The search covers 8 films with (110) faces. Its aim is an ionisation energy of 5.43 eV, within 0.10 eV. Each step is one calculation with optB88-vdW in SIESTA 5.4.2. Before these calculations, all structures were relaxed with PBEsol. The table below lists one value per candidate. That value is the band gap, taken from earlier calculations.

| candidate | crystal structure | film | band gap (eV) |
|---|---|---|---|
| InN(110) | zinc blende | 7.1 Å | 0.680 |
| TaGaO4(110) | I4_1/amd | 4.5 Å | 2.500 |
| SiO2(110) | – | 9 Å, O at the surface | 3.562 |
| Ta2O5(110) | Cmmm | 7.4 Å | 2.651 |
| MgCdTe2(110) | I-42d | 6.9 Å | 2.121 |
| ZnSnSb2(110) | I-42d | 4.4 Å | 0.528 |
| Sc3Al2N5(110) | I4/mmm | 8.7 Å | 0.943 |
| Ca2Ti2MnO8(110) | C2/m | 10.4 Å | 1.762 |

The choice of candidate follows a rule for films with (110) faces. In earlier results, a larger band gap mostly came with a higher ionisation energy.

Candidate one is Sc3Al2N5(110). The calculated value is 3.65 eV.

A result that is too low calls for a larger band gap. The candidate MgCdTe2(110) has 2.121 eV. It yields 5.60 eV.

The last two results, joined by a straight line, suggest a band gap of about 2.018 eV. Among those left, Ca2Ti2MnO8(110) (1.762 eV) is closest, and it gives 5.45 eV.

With this result the search is complete after three runs. This crystal is the answer.